### BN (P-6m2): setting the volume per atom through the choice of biaxial strain in the (0001) plane

To find the biaxial strain in the (0001) plane at which BN (P-6m2) has a volume per atom of 9.40 Å³ (within 0.03 Å³), I ran a series of GFN1-xTB calculations in tblite. Please keep in mind that only -1.6, -0.8, 0, +0.8 and +1.6 % can be computed. Intermediate settings are not accessible.

At 0 %, the calculation gives 9.26 Å³. Because stretching a crystal usually gives it more volume, and the current value is too low, the appropriate next step is +1.6 %. The run there gives 9.52 Å³. Drawing a straight line through the two most recent points puts the target near +0.86 %, so the next run is at +0.8 %, the closest setting available, and it yields 9.40 Å³. The search ends here, with 9.40 Å³ at +0.8 %, after three runs.